We want to find the strain along [001] under uniaxial stress that brings the volume per atom of CaGa4O7 (C2/c) to 13.399 Å³, with a tolerance of 0.010 Å³, using PET-MAD-S 1.6 calculations in UPET. We are restricted to the settings -3, -2, -1 and 0 %, and no other runs can be performed.

A first calculation at -2 % yields 13.435 Å³.

At this stage the value is too high. It is known that stretching a crystal usually gives it more volume, and so the setting -3 % should bring the value closer to the target. The run gives 13.379 Å³. Both neighbouring settings, -3 % and -2 %, miss the target of 13.399 Å³, one from each side, and neither comes within the tolerance. We therefore take the closer, -3 %, with 13.379 Å³. A linear estimate between the two results suggests that the target would be met at about -2.6 %, a setting not among those available.